This section asks which share of O replaced by N gives MoO3 (P2_1/m) a lattice parameter a of 3.9009 Å, within 0.0030 Å, and answers it with rev-vdW-DF2 calculations in VASP 6.6.1. Calculations can be done at 0, 4.17, 8.33 and 16.67 % and at no other setting.

The first value, obtained at 16.67 %, is 3.9596 Å. A value that is too high at the outermost setting leaves a single direction open. The search therefore continues with 4.17 % and obtains 3.9259 Å. The direction was right, but the step was too short. A run further on, at 0 %, gives 3.9015 Å. This is within the tolerance, and the search ends.

The table below lists every run described above, in the order in which it was made.

| share replaced (%) | a (Å) |
|---|---|
| 16.67 | 3.9596 |
| 4.17 | 3.9259 |
| 0 | 3.9015 |